MgCd2Se2S (Imm2): mean nearest-neighbour distance as controlled by biaxial strain in the (001) plane

Using AM05 in VASP, the biaxial strain in the (001) plane was adjusted from run to run to bring the mean nearest-neighbour distance of MgCd2Se2S (Imm2) to 2.5142 Å, within 0.0009 Å. The available settings are limited to -3.6, -2.4, -1.2 and 0 %.

The first run, at 0 %, gives 2.5323 Å. The current value is too high, and stretching a crystal usually moves its atoms apart. The search therefore continued with −1.2 %, which produced 2.5260 Å. Drawing a straight line through the last two results puts the target near −3.4 %. At −3.6 %, the nearest setting available, the value is 2.5138 Å. The value is accepted, being within the tolerance, and the search ends.